At which share of Se replaced by Te does the formation energy of GaAg2BSe4 (I-4) come to -0.1264 eV/atom, within 0.0100 eV/atom? This was determined from PET-OMAD-S+D3(BJ) calculations in UPET 0.3.1. Within this study, runs can be made at 0, 25, 50, 75 and 100 % and at no other setting.

We started at 50 %, which gives -0.0464 eV/atom. To establish a direction after this too-high value, we calculated at 75 %, obtaining 0.0134 eV/atom. A straight line through the last two runs reaches the target at about 17 %. The nearest available setting, 25 %, gives -0.1206 eV/atom. No further settings were tried, as this value falls within the tolerance. The search thus required three runs.